We look for the pressure at which Al4As2PN (R3m) has a volume per atom of 17.365 Å³, within 0.080 Å³, using r2SCAN in VASP 6.6.1. The set of possible settings is limited to 0, 3, 6 and 9 GPa.

The first run, at 0 GPa, gives 18.902 Å³. So far the result is too high, and pressure lowers the volume per atom. That points to 3 GPa as the next setting. It gives 18.333 Å³. From the last two runs, a linear estimate places the target at about 8.1 GPa. At 9 GPa, the nearest available setting, we obtain 17.402 Å³. The result lies within the tolerance, and the search is done after three runs.